Calculations with revPBE in GPAW are used to find which of 9 crystals of space group R3 has a band gap of 1.998 eV to within 0.100 eV, treating one candidate at a time. The underlying structures are those obtained from an earlier relaxation with PBE.

For all candidates, the mean atomic mass is available beforehand, as listed below.

| candidate | mean atomic mass (u) |
|---|---|
| Cu2MoSnS6 | 53.4 |
| GaIn3O6 | 51.0 |
| Mg2WGeO6 | 40.1 |
| Cu2MoSnSe6 | 81.6 |
| Cd2GeSnO6 | 51.2 |
| Li2NbSbO6 | 32.5 |
| Cu2MoSnTe6 | 110.7 |
| FeRe3Si4 | 90.9 |
| KLiNb2O6 | 32.8 |

Earlier results show a trend for crystals of space group R3: those with a higher mean atomic mass mostly have a smaller band gap. Candidates are chosen with this in mind. The first crystal taken up is KLiNb2O6, and its band gap is found to be 2.665 eV. This is above the target, so a crystal with a higher mean atomic mass is taken next. The choice is GaIn3O6, whose mean atomic mass is 51.0 u, and it gives 1.213 eV. The straight line defined by the two most recent results reaches the target at a mean atomic mass near 41.2 u. Accordingly, Mg2WGeO6 is calculated next, its mean atomic mass of 40.1 u being the closest among those left. The result is 1.943 eV. With this result inside the tolerance, the search identifies this crystal as the one sought.